**Finding the thickness of a film with (11-20) faces that gives ScAlGaN3 (P3m1) a chosen mean nearest-neighbour distance**

The aim here is to find the thickness of a film with (11-20) faces at which the mean nearest-neighbour distance of ScAlGaN3 (P3m1) reaches 1.886 Å, to within 0.001 Å. This was done with calculations using r2SCAN in the unnamed code. The calculations were limited to the settings 4.8, 6.4, 8.1 and 9.7 Å. Any answer therefore refers to one of these values rather than to a point in between.

The search began with a run at 9.7 Å, giving 1.905 Å. The first run used the setting at one end of the available range, and the value it gave was too high. This meant that only the settings on one side of it were left to try, so the next run used 8.1 Å, which gave 1.902 Å. The value moved towards the target without reaching it, so 6.4 Å was tried next and gives 1.886 Å. This is within the tolerance, so the search ended here.